Adjustment of strain along [110] under uniaxial stress to reach a set density for ZrHf2NbO8 (P-4m2)

The question was at which strain along [110] under uniaxial stress the density of ZrHf2NbO8 (P-4m2) would be 8.421 g/cm³, with a tolerance of 0.007 g/cm³. It was answered by runs with r2SCAN in VASP 6.6.1. The runs were restricted to the following settings: -1.5, -0.75, 0, +0.75 and +1.5 %.

The search began at 0 %, where the calculation gave 8.470 g/cm³. It was known that stretching a crystal usually lowers its density. As the value was too high, +0.75 % was chosen next, and it gave 8.435 g/cm³.

The last step had gone the right way but not far enough, so the next run was made further on, at +1.5 %. It gave 8.400 g/cm³. +0.75 % and +1.5 % were neighbouring settings, and the target of 8.421 g/cm³ lay between their results, but neither result was within the tolerance. The closer one came from +0.75 %, with 8.435 g/cm³. A straight line between the two results reached 8.421 g/cm³ at about +1.05 %.